Here we search 12 crystals with the cubic perovskite structure for a lattice parameter a of 3.98 Å. The tolerance is 0.08 Å. We calculate one candidate after the other with PBE in GPAW.

Here is the mean atomic mass of each candidate. These values are already known.

```
candidate  mean atomic mass (u)
ZnAgH3                    35.25
BaVO3                     47.25
CsTlBr3                  115.40
YFeTe3                   105.51
BaTaO3                    73.26
KCdCl3                    51.57
LaFeSe3                   86.33
YFeS3                     48.19
CsPbBr3                  115.96
PbSbO3                    75.39
SrRuO3                    47.34
BaNbO3                    55.65
```

We can lean on earlier results for crystals with the cubic perovskite structure. In those, crystals with a higher mean atomic mass mostly had a larger lattice parameter a. The choice follows this trend. Our first calculation is for YFeS3. It gives 4.53 Å. Too high. The next candidate should have a lower mean atomic mass. We choose ZnAgH3, whose mean atomic mass is 35.25 u, and get 3.66 Å. Draw a straight line through the last two results. It reaches the target near a mean atomic mass of 40.01 u. The closest remaining candidate is BaVO3 (47.25 u), and it gives 3.97 Å. That is close enough to 3.98 Å. This crystal is the one we wanted.